This search covers 10 crystals that contain nitrogen. The goal is a bulk modulus of 160.3 GPa within 6.0 GPa, and candidates are calculated one after another using PBEsol in VASP.

From earlier calculations, the volume per atom of each candidate is already known:

```
candidate          volume per atom (Å³)
Hf2TiTaN4 (I-4m2)                  10.7
GaInN2 (P3m1)                      13.4
Al3InN4 (P-43m)                    11.6
ScGaIn2N4 (R-3m)                   11.5
TaN (WC type)                      10.7
ZrSi5N8 (F-43m)                     9.2
V2InN (P6_3/mmc)                   12.8
Sr3CaZn2N4 (Amm2)                  18.0
Ti2N (P-31m)                       11.9
YSc2InN4 (R-3m)                    12.3
```

We rely on a trend seen earlier for crystals that contain nitrogen: where the volume per atom is larger, the bulk modulus is mostly lower. This helps decide which candidate comes next.

Starting with ScGaIn2N4, we obtain 196.1 GPa. Too high. We move to a crystal with a larger volume per atom, namely YSc2InN4 (12.3 Å³), which gives 191.4 GPa. According to a straight line through the two most recent results, the target corresponds to a volume per atom of about 17.6 Å³. The candidate closest to this value is Sr3CaZn2N4, with 18.0 Å³, and it produces 74.8 GPa. The last two results, joined by a straight line, indicate a volume per atom of about 13.8 Å³. The next candidate is therefore GaInN2, whose volume per atom of 13.4 Å³ is closest, and the calculation gives 153.4 GPa. A straight line through the last two results suggests a volume per atom near 13.0 Å³. V2InN, at 12.8 Å³, is the nearest remaining candidate and yields 172.2 GPa. Where this leaves us: the wanted crystal should have a volume per atom no lower than 12.8 Å³ and no higher than 13.4 Å³. No candidate left untried meets that condition, so the search is closed after five runs. The best result was 153.4 GPa, obtained for GaInN2.